We search 12 single layers that contain selenium for one with a minimum direct gap of 1.28 eV, within 0.05 eV, and calculate each candidate in turn with PBE+D3(BJ) in GPAW 26.7.0. Previous calculations supply the mean nearest-neighbour distance for all candidates. We list them here.

```
candidate      mean nearest-neighbour distance (Å)
ZrPtSe2S2                                    2.482
ZrHf3Se8                                     2.675
Ga4SeS3                                      2.377
PtTeSe                                       2.595
W2Mo2TeSe7                                   2.545
Bi2Sb2Te2Se3S                                2.841
Pt3SeS5                                      2.405
Sb2As2Te5Se                                  2.838
W2MoSe2S4                                    2.432
SbAsTe2Se                                    2.874
ZrHf3Se4S4                                   2.590
InSbTeSe2                                    2.844
```

We choose candidates using a trend from earlier results for single layers that contain selenium: where the mean nearest-neighbour distance is larger, the minimum direct gap is mostly smaller.

First comes InSbTeSe2, with a result of 1.13 eV. This is too low, so we move to a crystal with a smaller mean nearest-neighbour distance: Bi2Sb2Te2Se3S, with 2.841 Å. It gives 1.28 eV. The search therefore ends with this crystal as the one we are looking for.